To find the shear strain between [010] and [100] giving HfSiO4 (Cmmm) an effective hole mass of 1.762 mₑ (tolerance 0.006 mₑ), a series of PBE calculations was run in FLEUR. Structures were taken from a prior relaxation with PBEsol. Runs are limited to 0, +1.5, +3 and +4.5 %.

Run 1 at +3 % gives 1.806 mₑ. The value is too high, and the direction of change is not yet known, so a second run is made at +4.5 %, giving 1.963 mₑ. The last step went in the wrong direction, so the next run is at +1.5 %, on the other side. It gives 1.759 mₑ. The result is within the tolerance, so no further runs are needed. Total: three runs. For exactly 1.762 mₑ, interpolation between the runs gives a setting of about +1.60 %.